Tuning the band gap of Cs2TeCl6 (Fm-3m) by adjusting the pressure

The aim here is to find the pressure at which Cs2TeCl6 (Fm-3m) has a band gap of 2.52 eV, give or take 0.03 eV, using calculations with WC in FLEUR. The structures used here come from an earlier relaxation with PBEsol, a different method from the one used for the values. Any answer has to come from a short list, since runs are available at 0, 1, 2 and 3 GPa and nowhere in between.

We begin at 0 GPa, which yields 2.60 eV. The search began at an extreme setting, and the result came out too high. That leaves settings on one side only. Trying 2 GPa next gives 2.33 eV. Drawing a straight line through the two most recent results puts the target near 0.6 GPa. We run at 1 GPa, the closest setting on offer, and get 2.45 eV. No setting meets the target of 2.52 eV. It lies between the values for the adjacent settings 0 GPa and 1 GPa, and both fall outside the tolerance. 1 GPa comes closest, with 2.45 eV. A simple linear interpolation puts the crossing point at around 0.5 GPa.